For Ba3In2O6 (I4/mmm), the strain along [100] under uniaxial stress is sought at which the volume per atom equals 17.13 Å³, within 0.01 Å³. Calculations with PBEsol, carried out in VASP, provide the answer. Only the settings -1.5, -0.75, 0, +0.75 and +1.5 % are accessible to calculation.

A first calculation at 0 % yields 17.08 Å³. At this stage the result is too low. It is known that stretching a crystal usually gives it more volume, and the search therefore moves to +1.5 %, where the value is 17.13 Å³. The result is thus close enough to the target, and the search is complete after two runs.